### Search over pressure for a chosen lattice parameter a of MgSc2O4 (R3m)

Calculations with PBEsol in SIESTA 5.4.2 were used to find at which pressure the lattice parameter a of MgSc2O4 (R3m) came to 3.3389 Å, within 0.0020 Å. Only the settings 0, 2.5, 5 and 10 GPa were open to calculation.

The run at 0 GPa came first and gave 3.3874 Å. It was known that pressure usually shortens the lattice parameters. As the value was too high, 5 GPa was chosen next, and it gave 3.3619 Å.

From the last two runs, a linear estimate placed the target at roughly 9.5 GPa. The nearest setting available was 10 GPa, which gave 3.3387 Å. This lay within the tolerance, and no further settings were tried.